## Finding the pressure at which InB5N6 (P-62m) reaches a target minimum direct gap

To find the pressure that gives InB5N6 (P-62m) a minimum direct gap of 2.629 eV (within 0.030 eV), I ran a series of r2SCAN+D3(BJ) calculations in GPAW. Only the following settings can be run: 0, 2, 4 and 6 GPa.

A first run at 6 GPa comes out at 2.307 eV. At an end of the range, the first value was too low. There is nothing further out to try, so the search steps inward to 4 GPa, where the value is 2.451 eV. The linear estimate from the last two runs is about 1.5 GPa. The nearest setting I can use is 2 GPa, and it gives 2.627 eV. That counts as a match for the target, and the search is finished after three runs.